This section searches 12 crystals that contain germanium for one with a minimum direct gap of 4.0 eV within 0.1 eV. Each candidate's minimum direct gap is calculated in turn with PW91, using GPAW. Each structure had already been relaxed with PBE, and these calculations were performed on the resulting geometries.

The candidates, with their previously known mean atomic masses, are these:

```
candidate     structure  mean atomic mass (u)
SiGe                 Cm                  50.4
SiGe5N8            R-3m                  35.9
SiGe               C2/c                  50.4
SiGe        zinc blende                  50.4
Hf3Ge3N8             R3                  61.8
SiGeSn2O8           I-4                  38.8
Ga2Ge2O7           C2/c                  36.1
GeSnO4               Cc                  42.6
Ge2SnTe2Se         P3m1                  99.7
In2Ge2O7           C2/m                  44.3
ZrGeO3             Amm2                  42.4
SiGeO4             P2_1                  27.5
```

For crystals that contain germanium, previous results indicate that the minimum direct gap is mostly smaller where the mean atomic mass is higher, and the search makes use of this.

The first candidate is Ge2SnTe2Se, whose minimum direct gap comes out at 0.6 eV. Since the result is below the target, ZrGeO3 is chosen next for its lower mean atomic mass of 42.4 u. Its result is 3.1 eV. The result lies below the target. The next choice, SiGeO4, has a lower mean atomic mass of 27.5 u and gives 4.0 eV. This is the crystal that was sought, and the search ends here.